I tried to identify which of 8 films with (110) faces that contain antimony has an electron affinity matching 2.9 eV within 0.1 eV. For this I ran PBEsol calculations in VASP, one candidate at a time. All structures were taken from an earlier relaxation with PBE. I started from earlier calculations of the band gap, which I collected for all candidates in this table:

<table>
<tr><th>candidate</th><th>crystal structure</th><th>film</th><th>band gap (eV)</th></tr>
<tr><td>GaSb(110)</td><td>zinc blende</td><td>17.6 Å</td><td>0.33</td></tr>
<tr><td>InSb(110)</td><td>–</td><td>12 Å, Sb at the surface</td><td>0.48</td></tr>
<tr><td>In2SbAs(110)</td><td>–</td><td>9 Å, As at the surface</td><td>0.56</td></tr>
<tr><td>Ga2BiSb(110)</td><td>I-42d</td><td>8.9 Å</td><td>0.26</td></tr>
<tr><td>Sb4Te3Se3(110)</td><td>C2/m</td><td>14.0 Å</td><td>0.56</td></tr>
<tr><td>Li3Sb(110)</td><td>Fm-3m</td><td>9.3 Å</td><td>0.90</td></tr>
<tr><td>BSb(110)</td><td>–</td><td>8 Å, Sb at the surface</td><td>0.18</td></tr>
<tr><td>In5Sb3P2(110)</td><td>–</td><td>12 Å, P at the surface</td><td>0.25</td></tr>
</table>

Among films with (110) faces that contain antimony, a larger band gap mostly goes with a smaller electron affinity, according to earlier results. This helped me decide which candidate to try. I started with GaSb(110), which gave 4.2 eV. To bring the result down, I went to Li3Sb(110), which has a larger band gap (0.90 eV). Its result was 2.9 eV. This crystal matches the target of 2.9 eV within the tolerance, which ended my search.